Which of 13 crystals of three elements has a maximum zone-centre phonon frequency without LO shift of 555.01 cm⁻¹, within 20.00 cm⁻¹? Candidates are calculated one at a time, using MACE-MPA-0 in MACE.

Earlier calculations give the bulk modulus of each candidate:

| candidate | structure | bulk modulus (GPa) |
|---|---|---|
| Ge4SnPb3 | Pmm2 | 32.5 |
| Mg3Cd5O8 | Pm | 92.5 |
| ZnSnSe2 | R-3m | 57.4 |
| ScZrGa2 | Pmmm | 90.8 |
| ScAuSn | P6_3/mmc | 97.6 |
| GdGaGe | P-6m2 | 76.4 |
| Hf2AlSi2 | Immm | 144.1 |
| WSiGe | P4mm | 223.9 |
| HfPbO3 | cubic perovskite | 172.4 |
| ScBN2 | P4/mmm | 224.0 |
| Zr3MoN2 | Imm2 | 172.3 |
| Ca3PbO4 | C2/m | 98.4 |
| Zr2Ti3N5 | C2/m | 238.3 |

For crystals of three elements, bulk modulus and maximum zone-centre phonon frequency without LO shift tend to rise together. Earlier results show a higher bulk modulus mostly paired with a higher maximum zone-centre phonon frequency without LO shift. This steers the choice.

Candidate one is Mg3Cd5O8. Result: 534.89 cm⁻¹. Too low. Ca3PbO4, with a higher bulk modulus of 98.4 GPa, comes next. It yields 432.61 cm⁻¹. The rule of thumb fails for Ca3PbO4. The result moved away from the target. The bulk modulus is only a partial guide. Since we are below the target, we look for a higher bulk modulus. For Hf2AlSi2 it is 144.1 GPa, and the result is 386.71 cm⁻¹. Against expectation, Hf2AlSi2 moved the result away from the target. The bulk modulus does not explain everything. Since the value falls short of the target, we pick WSiGe, with a higher bulk modulus of 223.9 GPa. Its result is 394.84 cm⁻¹. That is too low. The next candidate has a higher bulk modulus: Zr2Ti3N5, at 238.3 GPa. It gives 546.55 cm⁻¹. This crystal fits the requirement. No further candidates are needed.